# Finding the biaxial strain in the (001) plane that gives Ge2CO2 (I-4m2) a chosen band gap

For Ge2CO2 (I-4m2), we look for the biaxial strain in the (001) plane that gives a band gap of 3.085 eV, to within 0.009 eV. Each run is an mBJ calculation in VASP. We did not relax the structures with the same method: that step had already been done with PBE+D3(BJ). We can carry out runs at -3, -2, -1 and 0 % and at no other settings.

At −1 %, the starting point, the result is 3.164 eV.

Too high, then. One point says nothing about direction, so we add a run at 0 % and obtain 3.090 eV. That is close enough to the target of 3.085 eV, so we stop.